**Finding the number of layers at which GeS2 (P4_2/nmc) reaches a target minimum direct gap**

The task is to find the number of layers at which GeS2 (P4_2/nmc) has a minimum direct gap of 1.48 eV, to within 0.01 eV. Calculations with PBE+D3(BJ), performed in VASP, provide the answer. Each run must use one of the following settings: 1, 2, 3 and 4 layers.

A first calculation is made at 2 layers. The result is 1.56 eV. This lies above the target. A second run at 4 layers is needed to establish the direction, and it gives 1.42 eV. The runs at 2 layers and 4 layers fall on either side of the target, so we continue at 3 layers and obtain 1.49 eV. The result falls within the tolerance, and the search stops after three runs.

The table below lists all runs described above, in the order in which they were carried out.

```json
[
  {"layers": 2, "minimum direct gap (eV)": 1.56},
  {"layers": 4, "minimum direct gap (eV)": 1.42},
  {"layers": 3, "minimum direct gap (eV)": 1.49}
]
```